One of 8 crystals of space group P-4m2 is wanted whose estimated Vickers hardness is 5.26 GPa within 0.10 GPa. The estimated Vickers hardness comes from PET-OMAD-S+D3(BJ) runs in UPET 0.3.1, one crystal per run. The bulk modulus of each candidate is known from earlier calculations:

```
candidate  bulk modulus (GPa)
In2SbAs                  52.5
GaInAs2                  63.1
GaInP2                   76.8
AlB3P4                  138.1
AlIn3P4                  74.0
Al2AsP                   79.6
Ga2AsP                   75.4
GaInSb2                  50.4
```

Guide for the choice: in earlier results for crystals of space group P-4m2, the estimated Vickers hardness was mostly higher where the bulk modulus was higher. The first candidate is GaInAs2, with an estimated Vickers hardness of 4.35 GPa. The value falls short of the target, so the next candidate has a higher bulk modulus. AlIn3P4, at 74.0 GPa, gives 4.89 GPa. A straight line through the last two results gives a target bulk modulus of about 81.5 GPa. Al2AsP, at 79.6 GPa, is the closest one left and yields 5.76 GPa. Linear estimate: bulk modulus ≈ 76.4 GPa. Closest remaining candidate: GaInP2, at 76.8 GPa. Result: 5.19 GPa. This crystal is the one sought, and the search ends here.